Using PBEsol in VASP, I searched for the biaxial strain in the (001) plane at which the maximum zone-centre phonon frequency without LO shift of GeSnO4 (Cmmm) equals 755 cm⁻¹, within a tolerance of 3 cm⁻¹. As it stands, we can compute results at 0, +1, +2 and +3 % and at no other settings.

At 0 %, the first calculation gave 774 cm⁻¹.

With the extreme setting of the first run giving too high a result, every remaining candidate lay on a single side of it. Of these, +1 % was tried next, and the calculation returned 756 cm⁻¹. With this result the target is met within the tolerance, after two runs.